## Which of the crystals of three elements has the wanted band gap

The question is which of 13 crystals of three elements has a band gap of 4.989 eV, within 0.200 eV. I calculated the band gap with HSE06 in VASP, one candidate at a time. Before these calculations, the structures had been relaxed with PBEsol, which is another method. These are the candidates, along with their mean atomic mass, which is already known:

| candidate | structure | mean atomic mass (u) |
|---|---|---|
| Pt4Bi5P3 | R3 | 159.85 |
| InB3As4 | P-43m | 55.87 |
| ZnWSe4 | P2/c | 94.18 |
| Ga2InSb3 | I-4m2 | 103.26 |
| V2PbO6 | Pnma | 45.01 |
| Zr3HfO8 | C2/c | 48.35 |
| LiInSi | half-Heusler | 49.95 |
| Zr3TiO8 | P-4m2 | 37.46 |
| Li8TiO6 | R-3 | 13.29 |
| ZrTiSe4 | P2_1/m | 75.83 |
| SrMnBi2 | P4/nmm | 140.13 |
| HfPbO3 | cubic perovskite | 86.74 |
| K2HF | P4/mmm | 24.55 |

What helps here is that, in earlier results for crystals of three elements, a higher mean atomic mass has mostly come with a smaller band gap. So the mean atomic mass can guide which one to check.

First up: LiInSi, with a band gap of 0.530 eV. The value falls short, so the search moves to a lower mean atomic mass. Li8TiO6, with 13.29 u, comes out at 5.101 eV. This crystal fits 4.989 eV, which means the search is over after two runs.